**Selecting among crystals that contain magnesium by formation energy**

This section looks for one among 10 crystals that contain magnesium with a formation energy of -0.50 eV/atom, within 0.10 eV/atom. Candidates are calculated one at a time with SevenNet-0 in SevenNet.

The table below lists the volume per atom of each candidate. These values come from earlier calculations.

```
candidate           volume per atom (Å³)
Mg2CuAgAs2 (P-4m2)                18.137
Mg3Hf2O7 (Cmc2_1)                 11.540
MgAg3 (Cu3Au type)                18.154
Mg2CdCu3P4 (P-42m)                18.130
MgSiO3 (Imm2)                      8.775
Mg3ZnSe4 (Cmmm)                   20.622
MgZn2CdS4 (Cm)                    22.378
MgSn3 (Cmmm)                      26.177
MgGeSnO5 (Amm2)                   12.323
Mg6CdO7 (I4/mmm)                  10.420
```

The choice is guided by earlier results. For crystals that contain magnesium, those with a larger volume per atom mostly show a higher formation energy.

Mg3ZnSe4 is the first candidate. Its formation energy is -1.01 eV/atom.

The value is too low. So the search moves to a larger volume per atom. The next candidate is MgZn2CdS4 (22.378 Å³), which gives -0.90 eV/atom.

The result is too low. The next candidate is MgSn3, with a larger volume per atom of 26.177 Å³. It gives -0.03 eV/atom.

No crystal met the target. The search rule and the computed values together suggest a volume per atom of 22.378 Å³ to 26.177 Å³. Every untried candidate lies outside this range. In total, three runs were made. The closest result was -0.90 eV/atom, obtained for MgZn2CdS4.